For ZnCdTe2 (P3m1), I determine with PBEsol calculations in VASP 6.6.1 the share of Te replaced by As at which the lattice parameter a comes to 4.352 Å within 0.008 Å. I could only run calculations at 0, 5.56, 12.5 and 25 %, so the answer is restricted to these settings.

At 0 %, the first calculation yields 4.421 Å. My first result, obtained at one limit of the settings, exceeded the target. With only one direction left to explore, I ran 5.56 % next and obtained 4.390 Å. A straight line through the last two runs reaches the target at about 12.4 %. The nearest available setting is 12.5 %, which gives 4.354 Å. This matches the target of 4.352 Å within the tolerance, so I stopped the search after three runs.